The aim here is to find the pressure at which the lattice parameter a of GaAl3N4 (Pm-3m) reaches 4.1116 Å, to within 0.0040 Å. This was done with calculations using revPBE in VASP. In practice, runs were possible at the following settings and no others: 0, 4, 8 and 16 GPa.

A first run was made at 0 GPa, and the result is 4.1430 Å.

It is known that pressure usually shortens the lattice parameters. As the result up to this point was too high, this pointed towards 4 GPa, which gave 4.1203 Å.

Since the last step did not go far enough, the next run was at 16 GPa, further on. The result is 4.0606 Å.

The target lies between the results at 4 GPa and 16 GPa, so the next run was at 8 GPa, between the two. It gives 4.0991 Å.

Although 4.1116 Å falls between the results for the adjacent settings 4 GPa and 8 GPa, neither result is within the tolerance, so no suitable setting was found. The best available is 4 GPa, which gives 4.1203 Å. A linear estimate between the two places the target at about 5.6 GPa.